# A search among crystals that contain aluminium for a wanted formation energy

Among 10 crystals that contain aluminium, which one has a formation energy of -0.826 eV/atom, within 0.020 eV/atom? To answer this, we calculate the formation energy with PBEsol in GPAW, one candidate after another.

Each candidate's mean nearest-neighbour distance is available from earlier calculations. These values appear in the table that follows.

<table>
<tr><th>candidate</th><th>structure</th><th>mean nearest-neighbour distance (Å)</th></tr>
<tr><td>Al2InSbP2</td><td>Cm</td><td>2.441</td></tr>
<tr><td>AlGaCdS4</td><td>I-4</td><td>2.308</td></tr>
<tr><td>ZrAlMo4N6</td><td>P-3m1</td><td>2.132</td></tr>
<tr><td>Al3Cu3Ir2</td><td>P-6m2</td><td>2.444</td></tr>
<tr><td>Al2In4As3P3</td><td>Pmm2</td><td>2.496</td></tr>
<tr><td>Al4Ni3</td><td>Cm</td><td>2.419</td></tr>
<tr><td>Al3As2N</td><td>I-4m2</td><td>2.215</td></tr>
<tr><td>YAlO3</td><td>Pnma</td><td>1.973</td></tr>
<tr><td>Al3Ga5Sb6As2</td><td>Pm</td><td>2.569</td></tr>
<tr><td>Al3SbP2</td><td>P3m1</td><td>2.415</td></tr>
</table>

Earlier results suggest a rule that holds for crystals that contain aluminium. Where the mean nearest-neighbour distance is larger, the formation energy is mostly higher as well. We follow this rule in choosing candidates.

The starting candidate is Al3SbP2. The value obtained is -0.357 eV/atom. The result lies above the target. We therefore turn to a crystal with a smaller mean nearest-neighbour distance: AlGaCdS4, at 2.308 Å. Its value is -0.840 eV/atom. With this result the target is met. The search ends here.